Search for a given band gap among crystals of space group P3m1

The target is a band gap of 5.2 eV, within 0.1 eV, among 13 crystals of space group P3m1. Each candidate is calculated in turn with HSE06, using VASP. From earlier calculations, the mean nearest-neighbour distance of every candidate is already known:

```
candidate,mean nearest-neighbour distance (Å)
SiC,1.8805
AgGaS2,2.4451
ScAl3N4,1.9104
SrMg2AsP,2.7346
Mg2ZnAs2,2.6115
MgZn2Te3,2.6797
BaMg2AsP,2.7743
Zr2HfSiC4,2.0693
Si3SnO8,1.6249
GaAlAs2,2.4537
CaMg2AsP,2.6889
MgBeCd2Te4,2.6789
Ti3SiO8,1.7175
```

In earlier results for crystals of space group P3m1, crystals whose mean nearest-neighbour distance is larger mostly had a smaller band gap. The search follows this rule within the family.

1. For SrMg2AsP, the first candidate, the calculation gives 2.0 eV.
2. Since the result falls short of the target, Ti3SiO8 follows, its mean nearest-neighbour distance being smaller at 1.7175 Å. The result is 5.1 eV.

This is the crystal the search was looking for, found after two runs.